At which biaxial strain in the (111) plane does AlCuRu (half-Heusler) attain a maximum zone-centre phonon frequency without LO shift of 272.0 cm⁻¹, within 0.4 cm⁻¹? The question was addressed by a series of PBE calculations in VASP. The runs are restricted to the settings -3, -1.5, 0, +1.5 and +3 %.

The first setting tested was 0 %, giving 274.5 cm⁻¹. Being above the target, this value calls for a second run to show which way to go. At +1.5 %, 272.8 cm⁻¹ was obtained. This moved towards the target without reaching it. Continuing in the same direction, +3 % gave 270.9 cm⁻¹. Between +1.5 % and +3 %, two adjacent settings, the target of 272.0 cm⁻¹ is crossed, but neither result is close enough to it. The nearest value is 272.8 cm⁻¹, for +1.5 %. By linear interpolation, the target would be reached at about +2.1 %.